This workflow searches 13 crystals of space group Ama2 for a maximum zone-centre phonon frequency without LO shift of 356 cm⁻¹, accepting results within 20 cm⁻¹. Each candidate is calculated in turn with MACE-MPA-0 in MACE. The mean atomic mass of each candidate is already known and is listed below.

```
candidate	mean atomic mass (u)
MgMn2Ir	82
Mn2FeSn	71
NiCu2Sn	76
Ag2GePbSe4	101
VCr2Sn	68
VRe2Sn	136
CdCu2SiO4	41
MgCoO2	29
VMnBe	38
MgCuO2	30
SiGe	50
CdCu2SiSe4	73
VMn2Sn	70
```

For crystals of space group Ama2, earlier calculations indicate that a lower maximum zone-centre phonon frequency without LO shift mostly accompanies a higher mean atomic mass. The candidates are ranked accordingly.

1. The first candidate is Ag2GePbSe4, with a calculated maximum zone-centre phonon frequency without LO shift of 237 cm⁻¹.
2. The last result is short of the target, so the search moves to MgMn2Ir, which has a lower mean atomic mass (82 u). It returns 349 cm⁻¹.

The value is close enough to 356 cm⁻¹, so this is the crystal required.